**The density of Si2Ge2SnC (P3m1) and the pressure that delivers it**

The question is simple: for which pressure does the density of Si2Ge2SnC (P3m1) come to 5.130 g/cm³, within a margin of 0.030 g/cm³? Calculations with rev-vdW-DF2 in VASP 6.6.1 supply the answer. Any answer has to come from a short list, since runs are available at 0, 2, 4 and 8 GPa and nowhere in between.

At 8 GPa, the starting point, the result is 5.535 g/cm³. At this point the value is too high. It is well established that pressure raises the density, so 2 GPa is the sensible next step. It gives 5.136 g/cm³. That lies within the tolerance, and no further runs are needed.